## A search among crystals that contain tin for a given band gap

We look for a crystal among 12 crystals that contain tin whose band gap is 0.70 eV, to within 0.10 eV. Each candidate is calculated in turn with WC, using ABINIT. Before these calculations, all structures were relaxed with r2SCAN.

The following table lists the candidates together with their known mean atomic mass.

\begin{tabular}{lrr}
\hline
candidate & structure & mean atomic mass (u) \\
\hline
Sr2HfSnO6 & Fm-3m & 56.8 \\
TaSnS2 & P6\_3/mmc & 90.9 \\
Sr2SnPbO6 & Fm-3m & 59.7 \\
HfSnO4 & P4/mmm & 60.2 \\
CoCuSn2 & P-3m1 & 90.0 \\
Sr3HfSnO7 & I4mm & 56.0 \\
Sr2TiSnO6 & P4/mmm & 43.8 \\
SnC & zinc blende & 65.4 \\
ZnSnN2 & Pna2\_1 & 53.0 \\
Sr2TiSnO6 & Fm-3m & 43.8 \\
HfPtSn2Se8 & C2/m & 103.6 \\
Si5Sn3 & Amm2 & 62.1 \\
\hline
\end{tabular}

The choice of candidates is guided by earlier results for crystals that contain tin, in which a higher mean atomic mass mostly came with a smaller band gap.

A first calculation, for HfPtSn2Se8, yields 0.16 eV. This is too low, so a crystal with a lower mean atomic mass is next: TaSnS2, whose mean atomic mass is 90.9 u. It gives 0.00 eV. The result for TaSnS2 moved away from the target, against the rule of thumb. The mean atomic mass is evidently not all that counts, and the search continues. To bring the value up, we go to a lower mean atomic mass. The candidate CoCuSn2, at 90.0 u, gives 0.00 eV. That is below the target, so we choose SnC, whose mean atomic mass of 65.4 u is lower. It gives 0.66 eV. Since this is within the tolerance of the target, no further crystals need to be examined.